**Matching a target minimum direct gap among crystals of two elements**

Target: a minimum direct gap of 2.889 eV, within 0.300 eV. Candidates: 15 crystals of two elements. Method: HSE06 in Quantum ESPRESSO, one calculation per candidate. Structure relaxation was done separately, with r2SCAN, ahead of the calculations reported here. Here is the mean atomic mass of every candidate, which is known beforehand.

```
candidate,mean atomic mass (u)
KBr (rock salt),59.50
CaF2 (Pnma),26.02
MgO (P4_2/mnm),20.15
BeS (zinc blende),20.54
MoN2 (P-6m2),41.32
TiO2 (Pbca),26.62
BeO (wurtzite),12.51
Sc2S3 (C2/m),37.22
BaO (P6_3/mmc),76.66
SrS2 (I4/mmm),50.58
BaO (P4_2/mnm),76.66
TiO2 (Pbcn),26.62
ScN (P6_3/mmc),29.48
SrO2 (I4/mmm),39.87
ZnO (rock salt),40.69
```

Previous results for crystals of two elements point to a simple pattern. Where the mean atomic mass is higher, the minimum direct gap is mostly smaller, and the search follows that.

For the first candidate, BeS, the calculated minimum direct gap is 6.943 eV.

The result is above the target. Moving to a higher mean atomic mass, we try SrS2 (50.58 u), which gives 2.792 eV.

That matches 2.889 eV closely enough, so this crystal is the one.